## Mean nearest-neighbour distance of CoNi3Si8 (Pmmm) as a function of biaxial strain in the (001) plane

The workflow varies the biaxial strain in the (001) plane for CoNi3Si8 (Pmmm). It stops when the calculated mean nearest-neighbour distance is within 0.0010 Å of 2.3187 Å. All runs use PET-OMat-S in UPET. Only the settings -1.5, -0.75, 0, +0.75 and +1.5 % are available for runs.

The search starts at 0 %. The result is 2.3235 Å.

The current value is too high. It is known that stretching a crystal usually moves its atoms apart. The search therefore moves to -0.75 %, which gives 2.3183 Å. The target of 2.3187 Å is reached within the tolerance. The search stops after two runs.